### Search over biaxial strain in the (0001) plane for a target in-plane stress of MgTi4O8 (R-3m)

Which biaxial strain in the (0001) plane gives MgTi4O8 (R-3m) an in-plane stress of 2.8 GPa within 0.6 GPa? Calculations with r2SCAN in VASP 6.6.1 answer this. Calculations are available only at -1.6, -0.8, +0.8 and +1.6 %.

A first calculation at -1.6 % returns -5.8 GPa. The current value is too low. It is known that more stretching needs more tensile stress. Accordingly, -0.8 % comes next and yields -2.8 GPa. A straight line through the two latest results crosses the target at roughly +0.69 %. With +0.8 % as the nearest available setting, the run gives 2.7 GPa. This is within the tolerance, so the search ends after three runs.

All runs described above are listed below in the order they were made.

| strain (%) | in-plane stress (GPa) |
|---|---|
| -1.6 | -5.8 |
| -0.8 | -2.8 |
| 0.8 | 2.7 |